For MnCo3 (P4/mmm), which biaxial strain in the (001) plane gives a volume per atom of 10.828 Å³, to within 0.020 Å³? Calculations with PBEsol, run in VASP, will tell us. Calculations can only be run at the following settings: -2, -1, 0, +1 and +2 %.

At 0 %, the first calculation gives 10.971 Å³.
The current value is too high, and stretching a crystal usually gives it more volume. This points towards -2 %, where the result is 10.837 Å³.
As this falls within the tolerance, we stop the search, having made two runs in total.